# Finding a crystal with a chosen minimum direct gap among crystals that contain mercury

Among 13 crystals that contain mercury, one with a minimum direct gap of 0.536 eV is wanted, to within 0.080 eV. The minimum direct gap is obtained for each candidate in turn with r2SCAN, using the unnamed plane-wave code. The mean atomic mass of each candidate is already known and is listed below.

| candidate | structure | mean atomic mass (u) |
|---|---|---|
| Zn2HgS3 | P1 | 71 |
| HgPb2F6 | I4/mmm | 81 |
| MgIn4HgS8 | F-43m | 67 |
| HgSO4 | F-43m | 49 |
| Zn3HgTeS3 | Cm | 78 |
| ZnCd2Hg2S5 | Cm | 85 |
| HgZnTe2 | R3m | 130 |
| Cd4HgSe5 | Imm2 | 105 |
| Al4HgAs4Se | R3m | 69 |
| SrHgPBr | Pmm2 | 100 |
| Cd4HgTe3Se2 | R3m | 119 |
| Cu2HgSiTeSeS2 | Cm | 78 |
| Zn2CdHgSe4 | R3m | 95 |

For crystals that contain mercury, previous results indicate that the mean atomic mass and the minimum direct gap tend to move in opposite directions, a higher mean atomic mass mostly accompanying a smaller minimum direct gap. The next candidate is chosen with this in mind. First, Zn2HgS3 is calculated, giving a minimum direct gap of 1.435 eV. Since the result exceeds the target, Zn2CdHgSe4 is chosen next for its higher mean atomic mass of 95 u. Its value is 0.516 eV. Being within the tolerance, this crystal satisfies the search, and no further candidates are examined.